## Finding the biaxial strain in the (110) plane at which ZrSiO4 (I4_1/amd) reaches a set mean nearest-neighbour distance

Question: which biaxial strain in the (110) plane gives ZrSiO4 (I4_1/amd) a mean nearest-neighbour distance of 1.7187 Å, within 0.0009 Å? It is answered by runs with PBEsol in the unnamed plane-wave code. Results can be obtained for 0, +1.5, +3 and +4.5 %, and for no other settings.

A first calculation at +3 % yields 1.7251 Å. Known from physics: stretching a crystal usually moves its atoms apart. With the current value too high, the search moves to +1.5 % and obtains 1.7193 Å. The search therefore ends here, after two runs, with a result close enough to 1.7187 Å.